This entry seeks a crystal with an electron affinity of 4.2 eV, within 0.1 eV, among 8 films with (11-20) faces. Each candidate is calculated in turn with HSE06, using Quantum ESPRESSO 7.5. The geometries were taken from an earlier relaxation with r2SCAN.

Earlier calculations give the band gap of every candidate, as set out in the following table.

| candidate | crystal structure | film | band gap (eV) |
|---|---|---|---|
| YH2Cl(11-20) | P6/mmm | 11.4 Å | 2.3 |
| B2PN(11-20) | R3m | 8.7 Å | 1.2 |
| Al2PN(11-20) | P3m1 | 6.9 Å | 2.4 |
| Al2O3(11-20) | R3m | 6.0 Å | 5.8 |
| SrZrO2(11-20) | R3m | 5.5 Å | 0.3 |
| CaZn2P2(11-20) | P-3m1 | 8.0 Å | 2.0 |
| AlBN2(11-20) | P3m1 | 5.7 Å | 3.5 |
| TiSi3C4(11-20) | P3m1 | 7.8 Å | 1.5 |

The choice is guided by earlier results for films with (11-20) faces, in which a larger band gap is mostly accompanied by a smaller electron affinity.

The first calculation, for Al2O3(11-20), yields 2.0 eV.

The value lies below the target, so B2PN(11-20), whose band gap of 1.2 eV is smaller, is calculated next, giving 4.2 eV.

This crystal meets the target within the tolerance and is the one sought, found after two runs.